# Biaxial strain in its plane required for a target mean nearest-neighbour distance in FeSe (single layer)

This entry documents a search for the biaxial strain in its plane at which FeSe (single layer) attains a mean nearest-neighbour distance of 2.2690 Å (tolerance 0.0006 Å), using PET-OMAD-S in UPET 0.3.1. Results exist for the settings -2, -1, 0, +1 and +2 % only. Intermediate settings were not computed.

The run at 0 %, the first of the series, gives 2.2727 Å. As stretching a crystal usually moves its atoms apart, and the value obtained so far was too high, the search continued with -2 %. The result was 2.2667 Å. A linear estimate from the last two results places the target near -1.2 %. The closest setting, -1 %, gives 2.2694 Å. This value lies within the tolerance of the target, and the search stops after three runs.